**Which of the crystals that contain nitrogen meets the minimum direct gap requirement**

The goal is a minimum direct gap of 2.695 eV, within 0.100 eV, and the candidates are 10 crystals that contain nitrogen. Calculations with HSE06 in the unnamed code are done for one candidate at a time. For each candidate, the mean atomic mass is already known and is given in the following table.

| candidate | structure | mean atomic mass (u) |
|---|---|---|
| GaN | wurtzite | 41.87 |
| AlN | wurtzite | 20.49 |
| LaN | P6_3/mmc | 76.46 |
| ScN | rock salt | 29.48 |
| YN | P6_3/mmc | 51.46 |
| InN | wurtzite | 64.41 |
| InN | zinc blende | 64.41 |
| GaN | rock salt | 41.87 |
| YN | rock salt | 51.46 |
| AlGa4InN6 | Cmmm | 42.06 |

In earlier results for crystals that contain nitrogen, the mean atomic mass and the minimum direct gap mostly move in opposite directions, so that a higher mean atomic mass tends to mean a smaller minimum direct gap. The candidates are picked with this in mind.

Starting with GaN (rock salt), the calculated minimum direct gap is 4.224 eV.

The result is above the target. We therefore move to a crystal with a higher mean atomic mass, namely InN (wurtzite) (64.41 u), which gives 0.730 eV.

That is too low. A candidate with a lower mean atomic mass is needed, so AlGa4InN6 (42.06 u) comes next and gives 2.711 eV.

That value is close enough to 2.695 eV, so this crystal is the one sought, found after three runs.